Which of 13 films with (100) faces that contain silicon has a work function of 5.055 eV, within a tolerance of 0.050 eV? To answer this, the work function of individual candidates is calculated in turn with PBEsol in the unnamed plane-wave code.

The mean nearest-neighbour distance of each candidate is known from earlier calculations and is listed in the following table.

| candidate | crystal structure | film | mean nearest-neighbour distance (Å) |
|---|---|---|---|
| NiSi(100) | Pnma | 7.6 Å | 2.26 |
| WSiGe(100) | I4mm | 4.9 Å | 2.51 |
| HfTiSi2(100) | Pmn2_1 | 3.7 Å | 2.51 |
| ThCu2Si2(100) | I4/mmm | 6.1 Å | 2.49 |
| CoNiSi2(100) | P2_1 | 8.8 Å | 2.25 |
| Sc2AlSi2(100) | P4/mbm | 9.8 Å | 2.54 |
| Hf4Ti2Si3(100) | – | 10 Å, Ti at the surface | 2.65 |
| TiSi2(100) | Fddd | 9.5 Å | 2.47 |
| ThPt2Si2(100) | P4/nmm | 8.5 Å | 2.53 |
| TiIrSi2(100) | Pmn2_1 | 3.9 Å | 2.44 |
| ZrNi2Si2(100) | I4/mmm | 11.2 Å | 2.34 |
| VReSi2Ge2(100) | – | 8 Å, Ge at the surface | 2.56 |
| W3Si4Ge2(100) | C2/m | 11.9 Å | 2.51 |

As earlier results for films with (100) faces that contain silicon show, those with a larger mean nearest-neighbour distance mostly have a smaller work function, and this relationship informs the order in which candidates are examined.

For WSiGe(100), the first crystal considered, the work function comes out as 4.849 eV. Since the result falls short of the target, the next candidate is chosen with a smaller mean nearest-neighbour distance. This is TiSi2(100), with a mean nearest-neighbour distance of 2.47 Å, and its calculation yields 3.987 eV. The value obtained for TiSi2(100) moved in the wrong direction, indicating that the mean nearest-neighbour distance is not all that governs the result. To raise the result, a candidate with a smaller mean nearest-neighbour distance is selected, namely CoNiSi2(100) (2.25 Å). It yields 5.039 eV. This crystal is therefore the one that was sought, and the search ends after three runs.